## Biaxial strain in the (0001) plane required for a target in-plane stress in In6SbAs2P3 (P31m)

This search determines the biaxial strain in the (0001) plane that gives In6SbAs2P3 (P31m) an in-plane stress of -1.0 GPa within 0.2 GPa. Each run is a GFN1-xTB calculation in tblite. No runs can be made at settings other than -2, -1, +1 and +2 %.

The first run, at -2 %, gives -2.0 GPa. The last result is too low. Given that more stretching needs more tensile stress, the search moves to +1 %. This setting yields 1.0 GPa. The last two runs define a straight line that meets the target at about -1.0 %. Running at the nearest available setting, -1 %, gives -1.0 GPa. The result lies close enough to the target of -1.0 GPa, so no further run is needed.